**Picking out a crystal with the right band gap from crystals that contain boron**

We have 13 crystals that contain boron, and we want to find one with a band gap of 2.94 eV, within 0.10 eV. The band gap is calculated with LDA in SIESTA, one candidate at a time. These calculations did not relax the structures themselves. The structures had already been relaxed with rev-vdW-DF2. The table below lists the mean atomic mass of each candidate, which is already known:

| candidate | structure | mean atomic mass (u) |
|---|---|---|
| InB7N8 | Amm2 | 19 |
| GaBSbN3 | P3m1 | 41 |
| InBPN | P3m1 | 43 |
| AlB5As6 | Pm | 44 |
| ScB5N6 | Cm | 15 |
| GaB5P3N3 | P-6m2 | 22 |
| InB5N6 | Cm | 21 |
| BN | Fmm2 | 12 |
| BSbN2 | P-3m1 | 40 |
| BN | rock salt | 12 |
| AlBN2 | Pmma | 16 |
| BN | R3m | 12 |
| AlBN2 | P-3m1 | 16 |

Let us use what is already known about crystals that contain boron. For these crystals, earlier results show that a higher mean atomic mass mostly comes with a smaller band gap, and this helps us decide which candidate to try. We begin the search with GaB5P3N3. The result is 0.59 eV. Since the value is too low, a crystal with a lower mean atomic mass is chosen next. This is BN (Fmm2), with 12 u, and it gives 3.23 eV. Since the value exceeds the target, the next candidate should have a higher mean atomic mass. The calculation for ScB5N6, whose mean atomic mass is 15 u, gives 2.93 eV. This lies close enough to 2.94 eV, so the search ends with this crystal after three runs.